**Finding the biaxial strain in the (001) plane that gives YAl8Cu4 (I4/mmm) the wanted volume per atom**

We want the biaxial strain in the (001) plane at which YAl8Cu4 (I4/mmm) has a volume per atom of 14.6 Å³, within 0.1 Å³. The calculations for this are done with PET-OMAD-S in UPET. One practical point before we go on: calculations can be done only at -1.5, 0, +1.5 and +3 %.

For a start, we try +3 %, which gives 15.5 Å³.

Our result is too high, so we need to move the setting. We know that stretching a crystal usually gives it more volume. That points us to 0 %, which gives 14.9 Å³.

With a straight line through the two latest results, we expect the target near −1.5 %. The nearest setting we have is −1.5 %, and there we get 14.6 Å³.

This falls within the tolerance, so the search is finished.